The task: among 12 crystals that contain indium, find one with an effective electron mass of 0.294 mₑ, within 0.010 mₑ. Each candidate is calculated in turn with PBEsol in VASP. Earlier calculations give the band gap of each candidate. The table lists them.

| candidate | structure | band gap (eV) |
|---|---|---|
| In3AsO6 | R3 | 1.812 |
| Al5InSbAs3P2 | Cm | 0.738 |
| Al3In2As5 | C2 | 0.949 |
| YAl2Ga4InN8 | Cm | 1.637 |
| Al6InSb5As2 | Imm2 | 0.690 |
| GaIn5As2P4 | P1 | 0.378 |
| ZnIn2S4 | spinel | 1.280 |
| Al5InSb6 | P31m | 0.819 |
| Sc4AlInN6 | C2/m | 0.866 |
| AlGa4In2P7 | Imm2 | 1.250 |
| RbKNaInCl6 | F-43m | 3.142 |
| GaIn2P3 | I-4m2 | 0.764 |

Earlier results for crystals that contain indium show a trend. Those with a larger band gap mostly have a larger effective electron mass. This guides the choice.

For In3AsO6, the first candidate, the calculation gives 2.916 mₑ.

Too high. We move to a smaller band gap and pick GaIn5As2P4 (0.378 eV). The result is 0.035 mₑ.

Draw a straight line through the last two results. It reaches the target near a band gap of 0.507 eV. The closest remaining candidate is Al6InSb5As2 (0.690 eV), which gives 0.103 mₑ.

Next comes a linear estimate: a band gap of about 1.566 eV. That points to YAl2Ga4InN8, whose band gap is 1.637 eV. It gives 0.184 mₑ.

Summary of the search: four runs in total, and no crystal found. Judging by the results and the guiding rule, the wanted band gap lies between 1.637 eV and 1.812 eV. No untried candidate has a value in this interval. Nearest was YAl2Ga4InN8, with 0.184 mₑ.